**Reaching a target volume per atom in GaB2SbN2 (Cm) through the pressure**

The question is at which pressure the volume per atom of GaB2SbN2 (Cm) reaches 19.4 Å³, within 0.2 Å³. I answered it with rVV10 calculations in the unnamed code. We can run the calculations at 0, 2, 4 and 8 GPa and at no other setting.

A first calculation at 2 GPa returns 17.8 Å³. So far the value is too low. The next setting follows from the fact that pressure lowers the volume per atom, which points to 0 GPa. Its result is 19.4 Å³. With this result inside the tolerance, the search is complete after two runs.